Using PBEsol in Quantum ESPRESSO, I searched for the pressure at which Cd5TeSe2S2 (I-4m2) has a volume per atom of 27.69 Å³, to within 0.05 Å³. The available runs cover 0, 0.5, 1 and 2 GPa and nothing in between.

I start at 1 GPa and get 27.45 Å³. At this point the value was too low, and it is known that pressure lowers the volume per atom. Following that, I tried 0 GPa, which gave 27.96 Å³.

Drawing a straight line through the last two results puts the target at about 0.53 GPa. At 0.5 GPa, the nearest setting I can use, the result is 27.70 Å³. That is close enough, so no further runs were needed.